Finding a crystal with a given minimum optical phonon frequency among crystals of space group P3m1 that contain tin

We search 13 crystals of space group P3m1 that contain tin for a crystal whose minimum optical phonon frequency is 34.00 cm⁻¹ to within 3.00 cm⁻¹. Each candidate is calculated separately with PBE, using CP2K. From earlier calculations we already know the mean nearest-neighbour distance of every candidate, as the following table shows.

| candidate | mean nearest-neighbour distance (Å) |
|---|---|
| TaGeSnC | 2.2322 |
| SiSn2Pb | 2.7145 |
| SiGeSn2 | 2.6075 |
| Si2SnC3 | 1.8381 |
| CuAuSnBi | 2.7506 |
| GeSnPbC | 2.3944 |
| GeSn2C | 2.3809 |
| GeSnPb4 | 2.8980 |
| Si4GeSn | 2.4330 |
| SiSnC2 | 1.9874 |
| Si3Sn | 2.4392 |
| CdSnSbN | 2.3563 |
| Si5Sn3 | 2.5019 |

Among crystals of space group P3m1 that contain tin, a larger mean nearest-neighbour distance has mostly gone with a lower minimum optical phonon frequency in earlier results. This guides which candidate to try next.

1. Starting with SiSnC2, we obtain 87.51 cm⁻¹.
2. Since the result is above the target, the next candidate should have a larger mean nearest-neighbour distance. We choose Si5Sn3 (2.5019 Å), which gives 34.69 cm⁻¹.

This crystal therefore meets the target of 34.00 cm⁻¹, and the search is complete.